MgHgS2 (P3m1): reaching a target lattice parameter a by varying the share of S replaced by Se

Target: a lattice parameter a of 4.1891 Å for MgHgS2 (P3m1), within 0.0100 Å. The share of S replaced by Se is varied. Runs use MACE-MPA-0 in MACE. Runs are available only at 0, 16.7, 66.7, 83.3 and 100 %.

First run: 100 %, giving 4.3734 Å. First run: extreme setting, value too high. Remaining settings lie on one side. Run at 66.7 % gives 4.3061 Å. That step was too small. The next run goes further, to 0 %. It gives 4.1561 Å. By a straight line through the last two results, the target lies near 15 %. So the next run is at 16.7 %. It gives 4.1930 Å. That is close enough to 4.1891 Å. Search done after four runs.